Searching among films that contain gallium for a chosen minimum direct gap

The search here runs through 11 films that contain gallium, looking for a minimum direct gap of 1.27 eV within 0.05 eV. Each candidate is calculated in turn with PBE, using VASP.

The table below lists the mean nearest-neighbour distance of each candidate, taken from earlier calculations.

```
candidate           crystal structure                     film  mean nearest-neighbour distance (Å)
Ga4InSb5(11-20)                   R3m                    8.9 Å                               2.7002
ScGaO3(001)                      C2/m                   17.6 Å                               1.8981
Al3GaAs3P(010)                     Cm                   10.0 Å                               2.4143
AlGa2P3(11-20)                   P3m1                    3.9 Å                               2.3033
Al2Ga3Sb5(11-20)                  R3m                    4.4 Å                               2.6451
GaAs(110)                           –  10 Å, As at the surface                               2.4772
Ga5SbAs4(11-20)                   R3m                    6.2 Å                               2.5004
Al2GaIn2As5(11-20)                R3m                    8.4 Å                               2.5215
AlGa2As2P(010)                   Imm2                   12.0 Å                               2.4120
Ga2AsP(110)                    Pmc2_1                   10.3 Å                               2.3759
AlGaO3(001)                      C2/m                   11.2 Å                               1.8368
```

A useful pattern holds for films that contain gallium in earlier results: a larger mean nearest-neighbour distance mostly comes with a smaller minimum direct gap. Starting with AlGaO3(001), the calculation gives 1.49 eV. Too high, then. Next is ScGaO3(001), whose mean nearest-neighbour distance of 1.8981 Å is larger, and it yields 2.48 eV. The result for ScGaO3(001) moved away from the target, against the rule of thumb, so mean nearest-neighbour distance is not all that counts. The search goes on. Since the value is above the target, GaAs(110) follows, its mean nearest-neighbour distance of 2.4772 Å being larger. It returns 0.92 eV. A linear estimate aims at a mean nearest-neighbour distance of about 2.3473 Å, and Ga2AsP(110), at 2.3759 Å, is the nearest candidate remaining. It gives 1.25 eV. This crystal fits, and the search ends here.